Which pressure gives GaAlAs2 (P-4m2) a mean nearest-neighbour distance of 2.417 Å, within 0.002 Å, is determined here by calculations with GFN1-xTB in tblite. Runs could be performed at 0, 1, 2 and 3 GPa and at no other settings.

The search begins at 0 GPa, which gives 2.440 Å. The value so far was too high. Since pressure usually brings the atoms closer together, the next run moved to 1 GPa, which gave 2.427 Å.

The last two runs, joined by a straight line, point to about 1.8 GPa. The closest available setting, 2 GPa, gives 2.416 Å. The result falls within the tolerance, which concluded the search.